This search goes through 12 crystals of space group I4/mmm to find one with a maximum zone-centre phonon frequency without LO shift of 1641 cm⁻¹ within 10 cm⁻¹. The calculations use PET-OMAD-S in UPET 0.3.1, one crystal at a time.

For each candidate, the mean nearest-neighbour distance is already known from previous calculations. The values are:

```
candidate  mean nearest-neighbour distance (Å)
Li5BrCl4                                  2.51
YC2                                       1.68
YSc2InN4                                  2.29
Ti2MoCN2                                  2.11
Nb2S5                                     2.32
TiIr3                                     2.70
Y2InN3                                    2.35
Ba2SnO4                                   2.22
CaAl2                                     2.92
V2Se5                                     2.30
Zr2Au                                     2.95
MoGe2                                     2.67
```

Among crystals of space group I4/mmm, a larger mean nearest-neighbour distance has mostly gone together with a lower maximum zone-centre phonon frequency without LO shift in earlier results. The search uses this as a guide.

Starting with TiIr3, we obtain a maximum zone-centre phonon frequency without LO shift of 242 cm⁻¹. Since the value is too low, the next candidate is YC2, with a smaller mean nearest-neighbour distance of 1.68 Å. Its result is 1639 cm⁻¹. This crystal is the one sought, and the search ends with two runs in total.